The lattice parameter b of TiSi (Cmmm) as a function of the pressure

A search was made for the pressure at which the lattice parameter b of TiSi (Cmmm) equals 4.063 Å to within 0.005 Å, using PBEsol as implemented in VASP. Calculations are available only at 0, 2.5, 5 and 7.5 GPa, so the search is confined to these settings.

A first run at 0 GPa produces 4.101 Å.
It is known that pressure usually shortens the lattice parameters. As the result so far was too high, the search continued with 2.5 GPa, yielding 4.065 Å.
This is close enough to the target of 4.063 Å, and the search ended after two runs.